To find a crystal among 15 crystals of space group P4_2/mnm whose formation energy equals -0.697 eV/atom within 0.040 eV/atom, we calculated the formation energy candidate by candidate using PBE in VASP 6.6.1. The table below lists the volume per atom of each candidate, as known from earlier calculations.

| candidate | volume per atom (Å³) |
|---|---|
| V10Pd4Ru | 14.09 |
| CrIn2Tl | 23.68 |
| Hf2Ni2Sn | 16.87 |
| Ga3Co | 15.89 |
| YFe4P2 | 12.70 |
| YFe4As2 | 14.41 |
| SmScNi2Pb | 19.60 |
| Ni2TeO6 | 10.26 |
| CoSn3 | 22.76 |
| In3Co | 21.20 |
| PbO2 | 14.84 |
| Al3Co | 15.32 |
| DyFe4Ge2 | 14.17 |
| TmFe4As2 | 14.15 |
| Zn3Co | 15.64 |

Earlier results for crystals of space group P4_2/mnm show that those with a larger volume per atom mostly also have a higher formation energy, and this trend guided the choice among the candidates.

The search started with CoSn3, whose formation energy comes out as 0.136 eV/atom.

The value exceeds the target, and we therefore selected YFe4P2, whose volume per atom of 12.70 Å³ is smaller. Its calculation gives -0.701 eV/atom.

YFe4P2 meets the target with -0.701 eV/atom, after two runs in total.